**Tuning the band gap of MgZnO2 (P4/mmm) by biaxial strain in the (001) plane**

This entry determines, by PBE calculations in FLEUR, the biaxial strain in the (001) plane at which MgZnO2 (P4/mmm) attains a band gap of 1.49 eV within 0.02 eV. Before these calculations I relaxed the crystal structures with a different method, PBEsol. The available settings are limited to -1.2, 0, +1.2 and +2.4 %. No other settings can be run.

The first run, at +2.4 %, gives 1.41 eV.

The first run used a setting at one end of the available range, and its result was too low. Only the settings on one side of it are left, so I run +1.2 % next. It gives 1.53 eV.

I end the search without a match. Between +1.2 % and +2.4 %, two neighbouring settings, the result passes 1.49 eV, yet both fall outside the tolerance. Of the two, +1.2 % comes closest with 1.53 eV. Interpolating linearly, I place the target at about +1.6 %.